Sought is the biaxial strain in the (111) plane at which PbS (rock salt) has a minimum direct gap of 0.631 eV (within 0.005 eV). Calculations with r2SCAN in GPAW are used for this. The runs are restricted to -1.5, 0, +1.5 and +3 %.

First, +3 % is tried. This gives 0.666 eV. Too high a value was returned by the first run, made at an extreme setting. This left settings on a single side, of which +1.5 % was taken next. It gave 0.647 eV. About +0.2 % is obtained as a linear estimate from the last two runs. 0 % is the nearest setting available, and 0.634 eV is found there. This result is accepted, as it falls within the tolerance of the target. The search required three runs.